Calculations with VASP 6.6.1, using PBEsol, are employed to determine the strain along [100] under uniaxial stress at which the density of BaSrTa2O6 (P4/mmm) equals 8.45 g/cm³ to within 0.01 g/cm³. Calculations are, however, available only at -1.6, -0.8, 0, +0.8 and +1.6 %, so the answer must be drawn from these settings alone.

The calculation at 0 % returns 8.52 g/cm³. It is known that stretching a crystal usually lowers its density. As the result obtained so far is too high, the search moves accordingly to +0.8 %, where the value is 8.48 g/cm³. On a linear estimate, the target should be met at approximately +1.40 %. The closest setting on offer is +1.6 %, and there the result is 8.45 g/cm³. This agrees with the target of 8.45 g/cm³ to within the tolerance, and the search ends after three runs.